I wanted to find the biaxial strain in the (0001) plane at which Al3B3SbP2N3 (P31m) had a band gap of 1.358 eV, to within 0.005 eV, and ran HSE06 calculations in VASP to find it. Only the settings -0.75, 0, +0.75 and +1.5 % were available for runs, so I could not check anything in between.

The first run, at 0 %, gave 1.329 eV. The value was below the target, but a single run gave no direction, so I tried +0.75 % as well. That gave 1.294 eV.

The last two runs, joined by a straight line, pointed to about -0.62 %. The closest setting I could use was -0.75 %, and it gave 1.357 eV. That matched the target of 1.358 eV within the tolerance, so I stopped.